Among 9 crystals of four elements, we look for a mean nearest-neighbour distance of 2.24 Å within 0.04 Å, calculating one candidate after another with PBE in Quantum ESPRESSO.

For every candidate, the mean atomic mass is known beforehand and given below.

| candidate | mean atomic mass (u) |
|---|---|
| NbPd2MoSi2 (Pmn2_1) | 76.31 |
| V2MnCoSb2 (R3m) | 76.55 |
| ZrHf2TiS8 (C222) | 62.71 |
| Ba2CrSi2O8 (P4bm) | 39.29 |
| ScInGe2O7 (C2) | 37.91 |
| NiPdSiGe (Pmm2) | 66.46 |
| LaV2AgO6 (P4/mmm) | 44.47 |
| CsTlICl (P4mm) | 124.91 |
| TiNbAlRu (F-43m) | 67.21 |

The choice is guided by earlier results for crystals of four elements: where the mean atomic mass is higher, the mean nearest-neighbour distance is mostly larger as well.

First, Ba2CrSi2O8: the result is 1.80 Å. The value is short of the target, so we pick TiNbAlRu, whose mean atomic mass is higher at 67.21 u. The calculation gives 2.74 Å. Linear estimate from the last two results: a mean atomic mass of about 52.36 u. The nearest remaining candidate, LaV2AgO6 at 44.47 u, gives 2.06 Å. To raise the value, the next candidate has a higher mean atomic mass. This is ZrHf2TiS8 at 62.71 u, giving 2.48 Å. The search ends without a match. From the results so far and the rule that guided the search, the wanted crystal should have a mean atomic mass between 44.47 u and 62.71 u, but none of the untried candidates lies in that range. The closest result was that of LaV2AgO6, at 2.06 Å.